### Picking out one of the films that contain phosphorus by its ionisation energy

This search asks which of 12 films that contain phosphorus reaches an ionisation energy of 5.54 eV, within 0.06 eV. We use r2SCAN in VASP and calculate one candidate at a time. Keep in mind that a different method, PBE, was used to relax the crystal structures before these calculations were done.

The table below lists the band gap for each candidate, taken from earlier calculations.

```
candidate,crystal structure,film,band gap (eV)
TaNbAsP(010),Imm2,3.4 Å,0.180
Ga2AsP(11-20),R3m,8.0 Å,1.153
K3P(0001),P6_3/mmc,20.3 Å,0.517
Ga3In2P5(010),Cm,8.0 Å,1.587
BaMg2P2(11-20),P-3m1,13.2 Å,1.738
Ga2In3P5(100),I-4m2,8.2 Å,1.520
AlInSbP(11-20),P3m1,4.3 Å,1.992
In5As3P2(11-20),R3m,4.3 Å,1.960
InP(110),zinc blende,4.2 Å,2.104
In5AsP4(100),I-4m2,4.2 Å,2.006
AlIn4As3P2(11-20),R3m,6.4 Å,0.854
AlP(110),zinc blende,5.8 Å,0.673
```

Earlier results for films that contain phosphorus show that those with a larger band gap mostly have a higher ionisation energy. We used this to guide our choice of candidates.

We start with TaNbAsP(010). Its ionisation energy is 4.99 eV.

We need to bring the value up, so the next crystal should have a larger band gap. We pick K3P(0001) (0.517 eV) and get 2.06 eV.

The result for K3P(0001) moved away from the target, against the rule of thumb. So the band gap is not all that counts, and we continue the search. Since we are below the target, we look for a larger band gap. For InP(110) it is 2.104 eV, and the result is 5.63 eV.

Drawing a straight line through the last two results, we expect the target near a band gap of 2.064 eV. The closest remaining candidate is In5AsP4(100) (2.006 eV), which yields 5.50 eV.

This crystal fulfils the target of 5.54 eV. It is the one we were looking for, found after four runs.